The pressure at which the lattice parameter c of YSc2N3 (Immm) comes to 9.80 Å, within 0.01 Å, is sought. Calculations were performed with rev-vdW-DF2 in CP2K 2026.2. No settings other than 0, 2, 4, 6 and 8 GPa were considered in the calculations.

The search is started at 0 GPa, where 9.83 Å is obtained.

The next run used 2 GPa, which gave 9.80 Å. This setting was chosen on the side indicated by physics, since pressure usually shortens the lattice parameters and the preceding value was too high. The deviation from the target is within the tolerance. The search was therefore closed.